The question is which of 10 crystals that contain tantalum has a density of 4.3 g/cm³, within 0.3 g/cm³. The density is calculated for one candidate at a time with r2SCAN in the unnamed code. Each candidate's mean atomic mass is known beforehand and shown below.

```
candidate   structure  mean atomic mass (u)
Zr2TaC3         P-3m1                 66.57
TaW3             Cmmm                183.12
Ta2WN3            P-6                 97.96
HfTa2SiC4        P3m1                 77.06
TaNb2P3          P2/m                 76.61
TaGaCd2Bi4       Pmm2                163.93
TaNb2AsO10       Amm2                 42.98
Ta5Nb3C2N2         Pm                102.96
TaNbAl6          Amm2                 54.47
Ta2CoCu        P4/mmm                121.09
```

For crystals that contain tantalum, earlier results show that those with a higher mean atomic mass mostly have a higher density. That helps decide which candidate to try next. First up is TaGaCd2Bi4, and its density is 7.7 g/cm³. This is too high. Going to a lower mean atomic mass leads to Ta2CoCu, at 121.09 u, which gives 14.1 g/cm³. Ta2CoCu does not follow the rule of thumb: its result is further from the target. So other factors besides the mean atomic mass play a role. Since the result is too high, I moved to a crystal with a lower mean atomic mass, namely TaNb2AsO10 (42.98 u), which gives 4.5 g/cm³. That does it: TaNb2AsO10 gives 4.5 g/cm³, close enough to 4.3 g/cm³. The search took three runs.